# Search over strain along [001] under uniaxial stress for a chosen transverse strain of TiTaWSi6 (P2)

Runs with r2SCAN in VASP are used to find the strain along [001] under uniaxial stress at which TiTaWSi6 (P2) reaches a transverse strain of 0.3 %. A deviation of up to 0.1 % is accepted. Calculations are available only at -3, -1.5, +1.5 and +3 %.

Run 1 is at −3 % and gives 0.5 %.

A result that is too high calls for a change of setting. The change is chosen because a crystal that is stretched in one direction usually shrinks across it. +1.5 % is taken next. It yields −0.2 %.

A straight line through the last two runs reaches the target at about −1.7 %. The nearest available setting is −1.5 %. It gives 0.2 %.

This is within the tolerance. The search ends here.

The table below lists all runs described above, in the order in which they were made.

<table>
<tr><th>strain (%)</th><th>transverse strain (%)</th></tr>
<tr><td>−3</td><td>0.5</td></tr>
<tr><td>1.5</td><td>−0.2</td></tr>
<tr><td>−1.5</td><td>0.2</td></tr>
</table>